Using PBEsol in GPAW, we looked for the pressure at which the density of Rb2S (antifluorite) equals 3.3 g/cm³ to within 0.1 g/cm³. The settings open to us are 0, 2, 4 and 6 GPa, and no runs are possible in between.

Starting from 0 GPa, the result is 3.0 g/cm³. Our current value is too low. Physics points the way here: pressure raises the density. Following that, we moved to 4 GPa and obtained 3.5 g/cm³. The linear estimate from the last two runs is about 2.4 GPa. The closest setting we can use is 2 GPa, which yields 3.3 g/cm³. With that, the result sits within the tolerance of the target, and the search closes after three runs.